# Screening point defects in crystals that contain tantalum for a given maximum gap near the Fermi level

Which of 10 point defects in crystals that contain tantalum has a maximum gap near the Fermi level of 2.44 eV, within 0.06 eV? Candidates are calculated one at a time with PBE in Quantum ESPRESSO.

The table below lists the change in volume per atom of each candidate, taken from earlier calculations.

| candidate | crystal structure | defect | change in volume (%) |
|---|---|---|---|
| NaLiTaNbO6 | R3 | Zn-doped, cell of 40 atoms | -1.73 |
| K2TaNbO6 | Fm-3m | Ca-doped, cell of 30 atoms | -0.18 |
| TaInSi2O8 | I-4m2 | Ti-doped, cell of 48 atoms | -0.97 |
| Ba2LaTaO6 | R-3 | 8.33% N | 0.90 |
| LuScTa2O8 | P2 | Mo-doped, cell of 24 atoms | -0.51 |
| Ta2O5 | Cmmm | 5% P | 4.72 |
| Li2TaNbO6 | R3 | Zn-doped, cell of 40 atoms | 0.81 |
| TaNO | P2_1/c | Nb-doped, cell of 24 atoms | -0.02 |
| K2TaBiO6 | Fm-3m | H-doped, cell of 30 atoms | 2.38 |
| Ta2Pb2O7 | Fd-3m | F-doped, cell of 44 atoms | 0.30 |

The choice was guided by earlier results for point defects in crystals that contain tantalum, in which a larger change in volume per atom mostly comes with a smaller maximum gap near the Fermi level.

The first calculation is for Ti-doped TaInSi2O8 and gives 3.40 eV. Too high a value calls for a larger change in volume per atom. The next candidate, Ba2LaTaO6 with 8.33% N with 0.90 %, gives 2.11 eV. A straight line through the last two results puts the target at a change in volume per atom of about 0.42 %. Of the candidates left, F-doped Ta2Pb2O7 comes nearest, with 0.30 %, and it gives 2.37 eV. A straight line through the last two results puts the target at a change in volume per atom of about 0.14 %. Of the crystals left, Nb-doped TaNO comes nearest, at -0.02 %, and gives 1.87 eV. This result for Nb-doped TaNO does not follow the rule of thumb, as it is further from the target. Other factors besides change in volume per atom must matter. Because the result is too low, Mo-doped LuScTa2O8 is calculated next, as its change in volume per atom of -0.51 % is smaller. It gives 2.46 eV. The result matches the target of 2.44 eV, so this is the crystal sought. The search took five runs.